The aim is a maximum zone-centre phonon frequency without LO shift of 305.0 cm⁻¹ for Al2SbAs (P4/mmm), within 2.0 cm⁻¹, by changing the pressure. Each setting was calculated with PBEsol, using VASP 6.6.1. One thing to be aware of is that the setting cannot be varied freely. Runs are possible at 0, 1, 2 and 4 GPa and at no other values.

At 0 GPa, the starting point, the result is 276.0 cm⁻¹.

Starting at an extreme setting has a useful consequence here: the value was too low, so every remaining candidate lies on the same side. The next run used 1 GPa and returned 283.9 cm⁻¹.

If the value changed linearly, the target would be reached near 3.7 GPa. So the next run is at 4 GPa, the nearest setting available, giving 306.2 cm⁻¹.

This is close enough to the target of 305.0 cm⁻¹, and the search ends after three runs.